The task is to find, among 12 crystals of two elements, a crystal whose elastic constant C33 is 47 GPa. A deviation of 10 GPa is allowed. The calculations use PET-OMAD-S in UPET 0.3.1, one crystal after another.

Start with what is known. Earlier calculations give the following volumes per atom for the candidates.

```
candidate  structure  volume per atom (Å³)
LiMg         WC type                  20.9
TlPd3         I4/mmm                  16.1
Ta2Co         I4/mcm                  15.1
Ge9Sn            R3m                  24.0
Al7Si         P4/mmm                  15.8
La8Se          P-62m                  32.5
Ca2Sb         I4/mmm                  30.4
SiO2          P3_221                  12.9
Ba3Si2      P4_32_12                  32.0
WB          I4_1/amd                  10.3
Si2Sn           P3m1                  24.4
Y2O3           P-3m1                  13.2
```

To choose, we look at earlier results for crystals of two elements. There, a lower elastic constant C33 mostly goes with a larger volume per atom.

For Ba3Si2, the first candidate, we get 60 GPa. Too high. We move to a larger volume per atom and choose La8Se (32.5 Å³). This gives 41 GPa. This matches the target of 47 GPa, so this crystal is the answer.